At which strain along a shortest lattice vector under uniaxial stress does the band gap of MoSeS (single layer) come to 1.89 eV, within 0.01 eV? This is determined from HSE06 calculations carried out in VASP. Prior to these calculations, all structures were relaxed with PBE. The available runs are restricted to 0, +1.2, +2.4 and +3.6 %, and no intermediate settings can be computed.

The first run, at 0 %, gives 2.03 eV. The search began at an extreme of the available settings. The value obtained there was too high, which leaves only settings on one side. Of these, +1.2 % is taken next and gives 1.97 eV. From a linear estimate based on the last two runs, the target lies at about +2.8 %. The next run is therefore made at +2.4 %, the nearest available setting, and gives 1.88 eV. With this result inside the tolerance, the search ends.